The task is to find the biaxial strain in its plane at which AlAuSe2 (single layer) has a band gap of 0.891 eV, to within 0.005 eV. I use rSCAN in GPAW for the runs. The available settings are 0, +0.75, +1.5 and +3 %. I cannot run the calculation at any other value.

My first run is at 0 % and gives 0.839 eV. Because the first run, at the end of the range, gave a value that was too low, I could only move in one direction. I chose +1.5 % and obtained 0.894 eV. With that, the target is met and no further runs are needed.